This section determines, by mBJ calculations in VASP, the share of Bi replaced by Sb for which the gap between filled and empty levels of AlBiO3 (R3c) is 3.678 eV, within 0.010 eV. These calculations used structures relaxed in advance with HSE06. The admissible settings for a run are limited to 0, 7.14, 12.5 and 25 %.

Starting at 0 %, the calculation gives 4.053 eV. At the limit of the range the value obtained was higher than required. The search therefore moves inward to 7.14 %, for which the calculation gives 3.860 eV. Drawing a straight line through the two latest results gives about 13.9 % for the target. The run is made at 12.5 %, the nearest available setting, and yields 3.712 eV. The direction was correct, though the step was too small. At 25 %, further along, the result is 3.679 eV. This satisfies the tolerance. In total the search comprised four runs.